Our goal: tune the biaxial strain in the (001) plane until the density of CsPbF3 (cubic perovskite) comes to 5.48 g/cm³, to within 0.01 g/cm³. Each run is a PBE calculation done in VASP 6.6.1. The list of possible settings is short: -1.5, -0.75, 0, +0.75 and +1.5 %. Nothing outside that list can be run.

First we try +0.75 %. The result is 5.54 g/cm³. Here the physics tells us where to go: stretching a crystal usually lowers its density. Our value is too high, so we step to +1.5 % and get 5.48 g/cm³. Close enough, so no further runs are needed.